The question is at which biaxial strain in the (110) plane the band gap of Y2O3 (P-42_1c) reaches 3.84 eV, within 0.01 eV. Calculations with r2SCAN in VASP 6.6.1 are used to answer it. Runs can be carried out at 0, +0.8, +1.6 and +2.4 %, and at no other setting.

The search begins at +2.4 %, which yields 3.76 eV.

The first run used an extreme setting, and its value was too low. Only settings on one side therefore remain. The next run uses +0.8 %. It gives 3.84 eV. With this value the target is reached within the tolerance. The search is complete.